**Search over share of Os replaced by Co for a wanted lattice parameter a of ZrOs (CsCl type)**

For ZrOs (CsCl type), the share of Os replaced by Co was sought at which the lattice parameter a equalled 3.2820 Å to within 0.0007 Å. The runs used PBE in the unnamed code. The workflow allowed runs at 0, 6.25, 12.5 and 25 % and at no other settings.

At 25 %, the first run gave 3.2684 Å.

A value that was too low came from the first run, which had used the setting at the end of the range. The search therefore continued with 6.25 % on the only side left, and this run gave 3.2783 Å.

The direction was right but the distance too short, so 0 % was tried next and gave 3.2819 Å.

This value was accepted as within the tolerance, which ended the search.

The runs are tabulated below in the order in which they were performed.

\begin{tabular}{lr}
\hline
share replaced (\%) & a (Å) \\
\hline
25 & 3.2684 \\
6.25 & 3.2783 \\
0 & 3.2819 \\
\hline
\end{tabular}